## Finding a wanted band gap among crystals of four elements

We search 16 crystals of four elements for one with a band gap of 1.2 eV, within 0.1 eV. Each candidate is calculated in turn with revPBE+D3(BJ) in CP2K. The crystal structures were relaxed beforehand with r2SCAN.

Each candidate's mean atomic mass is available in advance, as listed below.

| candidate | structure | mean atomic mass (u) |
|---|---|---|
| Mg2ZnHgO4 | Amm2 | 47 |
| SiGe2Sn3N8 | Pm | 46 |
| Ba3Al3Si2Ge | R32 | 69 |
| Zn4SiGe3N8 | P1 | 39 |
| Cs2NaBiI6 | Fm-3m | 126 |
| Al3InP2O10 | P1 | 26 |
| KAg2AsO4 | I-42m | 49 |
| SrCaPCl | P4/mmm | 49 |
| CaAl2SnO6 | R32 | 31 |
| AlIn3P2O10 | P1 | 37 |
| Ba3Al3SiGe2 | R32 | 74 |
| AlGaInAs3 | Pm | 73 |
| SrAl2SnO6 | I-42m | 36 |
| AlInPO5 | P1 | 32 |
| Al2SnPbO6 | I-42m | 48 |
| Al2GaIn3As6 | Pm | 76 |

The choice is guided by a trend seen in earlier results for crystals of four elements: a higher mean atomic mass mostly means a smaller band gap.

We start with Ba3Al3Si2Ge, which gives 0.0 eV. That falls short. A crystal with a lower mean atomic mass is next, namely SiGe2Sn3N8 at 46 u, giving 1.2 eV. This is the crystal we were after, which ends the search after two runs.